LDA calculations in SIESTA are used to find the shear strain between [100] and [010] at which B6P5N (Cm) has a band gap of 0.95 eV, to within 0.01 eV. Before the calculations, each structure was relaxed using r2SCAN. Only the settings 0, +1.5, +3 and +4.5 % are open for runs.

Starting at 0 %, the result is 1.23 eV.

With the first run at one end of the range and its value too high, there is only one direction left to search. +1.5 % comes next and yields 1.20 eV.

The last step moved toward the target but fell short, so +4.5 % is next. It gives 0.94 eV.

That lies close enough to the target of 0.95 eV, and the search stops here after three runs.